Task: find the biaxial strain in the (010) plane at which the volume per atom of TiTaRe2 (Pmmm) reaches 15.34 Å³, within 0.03 Å³. We answer this with PBEsol calculations in GPAW. Only the settings -1, 0, +1 and +2 % can be used for the runs.

At +2 %, the first run gives 15.68 Å³.

The value so far is too high. Since stretching a crystal usually gives it more volume, we move to +1 %. It gives 15.51 Å³.

A linear estimate from the last two runs gives about 0.0 %. The nearest setting available is 0 %. There we get 15.34 Å³.

The result is within the tolerance. The search is done.